Which of 10 crystals that contain tellurium has a density of states near the Fermi level of 0.103 states/eV per atom, within 0.010 states/eV per atom? Density of states near the Fermi level is calculated one candidate at a time with vdW-DF3-opt1 in Quantum ESPRESSO. From earlier calculations, the candidates have the following volumes per atom.

| candidate | structure | volume per atom (Å³) |
|---|---|---|
| Sc2GeTe | R-3m | 22.565 |
| TiTe2 | CdI2 type | 26.113 |
| In2Ge2Te5 | P-3m1 | 28.791 |
| CdSn4Te5 | I4 | 30.895 |
| Cu3SbTe4 | I-42m | 27.694 |
| PdTe | NiAs type | 21.368 |
| PtTe | NiAs type | 21.929 |
| Cd2TeSe | P4/nmm | 24.978 |
| Ge2Sb2Te5 | P-3m1 | 29.719 |
| TiTe2 | P6_3/mmc | 27.050 |

In earlier results for crystals that contain tellurium, the density of states near the Fermi level is mostly lower when the volume per atom is larger. This is used to pick candidates.

Start with Cd2TeSe. Its density of states near the Fermi level is 0.356 states/eV per atom. This is too high, so a crystal with a larger volume per atom is taken next: CdSn4Te5, whose volume per atom is 30.895 Å³. It gives 0.097 states/eV per atom. That meets the target. The search ends with this crystal after two runs.